**Search over strain along [11-20] under uniaxial stress for the target density of GaInSbP (R3m)**

At which strain along [11-20] under uniaxial stress does the density of GaInSbP (R3m) come to 4.99 g/cm³, within 0.01 g/cm³? Calculations with SevenNet-l3i5 in SevenNet 0.13.0 answer this. The accessible settings are limited to -1.5, 0, +1.5 and +3 %.

The search starts at 0 %, which gives 4.96 g/cm³. The current value is too low. Since stretching a crystal usually lowers its density, the next run uses -1.5 %. It gives 4.99 g/cm³. This satisfies the tolerance, so no further runs are needed. Total: two runs.